The question here is at which biaxial strain in the (001) plane the mean nearest-neighbour distance of Rb2Se (antifluorite) reaches 3.44 Å, within 0.01 Å. I answered it with PBEsol calculations in Quantum ESPRESSO 7.5. I should say that runs are possible at -1.2, 0, +1.2 and +2.4 % and at nothing in between.

I started at +2.4 %, which gave 3.48 Å. The value so far is too high. Since stretching a crystal usually moves its atoms apart, the next setting belongs on the side that corrects this, so I tried 0 %, which gives 3.44 Å. This result is close enough to 3.44 Å, so no further runs are needed. The search took two runs in total.